Which of 9 crystals that contain cadmium has an effective electron mass of 1.259 mₑ, within 0.006 mₑ? We calculate the effective electron mass with PBEsol in FLEUR MaX-R8.1, one candidate after another. A relaxation with r2SCAN provides the crystal structures used here. For each candidate, the minimum direct gap is already known from earlier calculations:

```
candidate,structure,minimum direct gap (eV)
AlCdNO,Pmc2_1,1.480
MgCdSeS,Pmm2,1.522
YInCd2O5,P6_3/mmc,0.974
CdTe,zinc blende,0.554
Mg2ZnCdO4,P3m1,0.794
Cd3SeS2,Imm2,0.714
HfCdMoO6,P312,2.340
BeCdSeS,Pmm2,1.433
CsCdBr3,cubic perovskite,1.012
```

Earlier results establish a rule that holds for crystals that contain cadmium: the minimum direct gap and the effective electron mass mostly rise together. This rule steers the search. For the first candidate, BeCdSeS, the calculation yields 0.176 mₑ. The value falls short of the target, so we move to HfCdMoO6, whose minimum direct gap of 2.340 eV is larger. It gives 1.256 mₑ. The value lies within the tolerance, so this is the crystal in question and no further candidates need checking.